The question addressed here is at which strain along [100] under uniaxial stress the mean nearest-neighbour distance of Al2GaAs3 (Imm2) reaches 2.467 Å, within 0.001 Å, and calculations with MACE 0.3.16 at the MACE-MPA-0 level are used to answer it. Because runs can be performed only at -3.6, -2.4, -1.2 and 0 %, the discussion that follows is confined to these settings.

The opening run is made at 0 % and returns 2.477 Å. The result so far was too high, and since stretching a crystal usually moves its atoms apart, the next run used −1.2 %, which gave 2.472 Å. Linear estimation from the two most recent results places the target near −2.4 %. The closest setting on offer is −2.4 %, where the result is 2.467 Å. Since this meets the target of 2.467 Å within the tolerance, the search ended here, having required three runs in all.

The following table gathers all of the runs just described, kept in their original sequence.

```
strain (%)	mean nearest-neighbour distance (Å)
0	2.477
-1.2	2.472
-2.4	2.467
```